Goal: find the biaxial strain in the (001) plane that brings the density of Ni2P2O7 (P2_1/c) to 4.35 g/cm³ within 0.01 g/cm³, using PBEsol calculations in VASP. For this check, calculations are possible at -2, -1, 0, +1 and +2 % only, and I cannot add intermediate settings.

A first calculation at 0 % yields 4.31 g/cm³.

Status: the value is too low. From physics, stretching a crystal usually lowers its density. I therefore ran -1 % next, which returned 4.35 g/cm³. The result is within tolerance of the target, so no further runs are needed. Total: two runs.